The search covers 12 crystals that contain scandium, and ends when a candidate with a band gap of 1.0 eV, within 0.1 eV, is found. Each r2SCAN calculation is done in VASP. The geometries come from an earlier relaxation with PBEsol. The candidates are listed below with their mean atomic mass, which is already known.

```
candidate	structure	mean atomic mass (u)
Sc2InBiN4	P4/mmm	59
ScInO3	R-3c	42
Sr2ScReO6	Fm-3m	50
YScAl2N4	Fmmm	30
Sc2Al2GaN5	Imm2	28
ScNbGa2	Pmm2	69
Sc5In3N8	Cmm2	43
Y2ScGaN4	C2/m	44
ScGaCu2O4	C2/m	38
RbScS2	R-3m	49
ScZrCo4	F-43m	62
ScTiGa2	Pmm2	58
```

In earlier results for crystals that contain scandium, those with a higher mean atomic mass have mostly had a smaller band gap. This trend, which holds for crystals that contain scandium, is used to guide the choice.

Sc5In3N8 is tried first and gives 1.8 eV.

The value is above the target. The next candidate has a higher mean atomic mass: Sr2ScReO6, at 50 u, which gives 0.0 eV.

A linear estimate from the last two results points to a mean atomic mass of roughly 46 u. The closest remaining candidate is Y2ScGaN4, at 44 u, which gives 1.0 eV.

This is the crystal being sought, so the search ends here.